The task is to find, among 10 crystals that contain silver, a crystal with a band gap of 0.947 eV within 0.080 eV. We calculate one candidate after another with PBE0, using PySCF. For the geometry, we rely on a prior relaxation with PBEsol. The following table gives the mean atomic mass for each candidate, which is known before the search.

| candidate | structure | mean atomic mass (u) |
|---|---|---|
| Ag2Se | Pn-3m | 98.2 |
| AgI | wurtzite | 117.4 |
| Ag2S | Cmcm | 82.6 |
| K2AgCl3 | P-3m1 | 48.7 |
| AlAgSe2 | I-42d | 73.2 |
| Ba2AgSb | Heusler | 126.1 |
| AlAgS2 | P3m1 | 49.7 |
| K2AgBr3 | P-3m1 | 71.0 |
| CuAgCl2 | P-4m2 | 60.6 |
| Ag2ICl | P3m1 | 94.5 |

Among crystals that contain silver, a higher mean atomic mass mostly goes with a smaller band gap, according to earlier results. This guides which candidate I pick next.

The search opens with K2AgBr3, which gives 4.130 eV. Because the result is too high, we move to a higher mean atomic mass and choose Ba2AgSb (126.1 u). Its result is 0.962 eV. This matches 0.947 eV within the tolerance, so the search ends here after two runs.